For H9C14NO (P2_1/c), find the pressure that gives a density of 1.76 g/cm³, to within 0.02 g/cm³. You compute each setting with rVV10 in the unnamed code. Only the settings 0, 1.5, 3, 4.5 and 6 GPa are available for runs.

A first calculation at 0 GPa gives 1.49 g/cm³. So far the result is too low. We know that pressure raises the density. This tells us which side to search, and the next run uses 1.5 GPa, which gives 1.60 g/cm³. Drawing a straight line through the last two results puts the target near 3.7 GPa. The run at 3 GPa, the nearest setting, gives 1.69 g/cm³. From a linear estimate, the target lies at about 4.2 GPa. You run the nearest setting, 4.5 GPa, which gives 1.75 g/cm³. With this result the search is complete.